# Search among crystals that contain niobium for a given transverse speed of sound

Target: transverse speed of sound of 2.422 km/s, within 0.090 km/s, among 11 crystals that contain niobium. Method r2SCAN, program GPAW, one candidate per run. Earlier calculations give the volume per atom of all candidates. They are collected in the following table.

\begin{tabular}{lrr}
\hline
candidate & structure & volume per atom (Å³) \\
\hline
NbCu3Te4 & I-42m & 26.9 \\
NbPt & Pmma & 16.3 \\
NbRu & P4/mmm & 15.8 \\
NbGe2 & P6\_222 & 16.1 \\
NbFeBi & half-Heusler & 18.5 \\
NbSi & Cmmm & 15.7 \\
Nb3Pt & Pm-3n & 17.3 \\
NbAl & Cmmm & 16.7 \\
NbCu3Te3Se & R3m & 25.6 \\
NbC & rock salt & 11.2 \\
NbAg3Te3Se & R3m & 32.1 \\
\hline
\end{tabular}

Among crystals that contain niobium, earlier results indicate that a larger volume per atom mostly goes with a lower transverse speed of sound. The choice of candidates was guided by this.

The search begins with NbPt, which gives 2.706 km/s.

This is too high, so a crystal with a larger volume per atom is taken next: Nb3Pt, with 17.3 Å³. It gives 2.755 km/s.

Contrary to expectation, Nb3Pt lies further from the target. So the volume per atom alone does not decide the outcome, and the search goes on. To bring the value down, NbFeBi is calculated (volume per atom 18.5 Å³, larger): 2.421 km/s.

This matches the target within the tolerance, and the search ends with this crystal.